At which share of La replaced by Sc does the mean nearest-neighbour distance of LaSiGe (I-4m2) reach 2.6495 Å, within 0.0070 Å? We answer this with PBE calculations in VASP 6.6.1. The available runs cover 0, 25, 50, 75 and 100 %, and no other settings.

The calculation at 100 % comes out at 2.5675 Å. Our first run sat at the end of the range of settings, and its value came out too low. Only settings on one side remain, so we try 50 % next, which gives 2.6303 Å.

A straight line through the last two runs reaches the target at about 35 %. The nearest available setting is 25 %, which gives 2.6518 Å. This is within the tolerance, so the search ends here.